**Finding the share of In replaced by Sn that gives In2SbAs (P-4m2) a chosen distance to the site's neighbours**

The share of In replaced by Sn is varied until the distance to the site's neighbours of In2SbAs (P-4m2) comes to 2.692 Å, within 0.001 Å. The runs use PET-OMat-S+D3(BJ) in UPET. Only 0, 6.25, 12.5 and 25 % are possible as settings for the runs.

The first run, at 25 %, gives 2.706 Å.
An end setting was tried first, and the value it gave lies above the target. The remaining candidates are therefore all on one side. 12.5 % is next and yields 2.692 Å.
This is within the tolerance. The search is complete.